Calculations with MACE-MPA-0, performed in MACE, are used to find the strain along [010] under uniaxial stress at which CaHfPd4P4 (C2/m) has a transverse strain of 0.7 %, allowing a deviation of 0.1 %. Calculations are available only at the settings -2, -1, +1 and +2 %.

The search begins at +2 %, where the result is −0.6 %. It is established that a crystal that is stretched in one direction usually shrinks across it. Since the value so far is too low, the search moved to +1 %, where the calculation gave −0.3 %.

The last two results, joined by a straight line, point to about −2.3 %. Since the nearest available setting is −2 %, the next run is made there. It gives 0.7 %. This meets the target of 0.7 % within the tolerance, and the search concludes after three runs.